## Selecting a crystal from films with (11-20) faces by its ionisation energy

The question is which of 13 films with (11-20) faces has an ionisation energy within 0.080 eV of 5.438 eV. Calculations with PBEsol in VASP are made for one candidate after another. The candidates are listed below together with their band gap. Each value is taken from earlier calculations.

\begin{tabular}{lrrr}
\hline
candidate & crystal structure & film & band gap (eV) \\
\hline
Zn2BeSeS2(11-20) & P3m1 & 7.5 Å & 2.6 \\
KBrO3(11-20) & R3m & 11.9 Å & 3.9 \\
Ga2Te3(11-20) & R-3m & 4.1 Å & 1.0 \\
MgCdSe2(11-20) & R3m & 6.4 Å & 2.0 \\
Zn2TeSe(11-20) & P3m1 & 10.3 Å & 1.6 \\
ZnCd3Se4(11-20) & P3m1 & 10.5 Å & 1.5 \\
Al2GaSbAs2(11-20) & P3m1 & 8.3 Å & 0.8 \\
GeS(11-20) & R3m & 7.5 Å & 0.9 \\
MgZn2CdS4(11-20) & R3m & 7.8 Å & 2.4 \\
Cd2H2BrClO2(11-20) & P3m1 & 3.7 Å & 3.4 \\
MgZnSeS(11-20) & P3m1 & 8.0 Å & 2.6 \\
Mg2ZnCdO4(11-20) & R-3m & 7.7 Å & 0.5 \\
GaInO3(11-20) & R3c & 5.3 Å & 1.4 \\
\hline
\end{tabular}

For films with (11-20) faces, earlier results link band gap and ionisation energy. Those with a larger band gap mostly have a higher ionisation energy. This relation guides the choice.

1. The first candidate is ZnCd3Se4(11-20). Its ionisation energy comes out as 5.749 eV.
2. Since the result lies above the target, a crystal with a smaller band gap is taken next: Ga2Te3(11-20), at 1.0 eV, which gives 5.391 eV.

This crystal is therefore the one that was sought.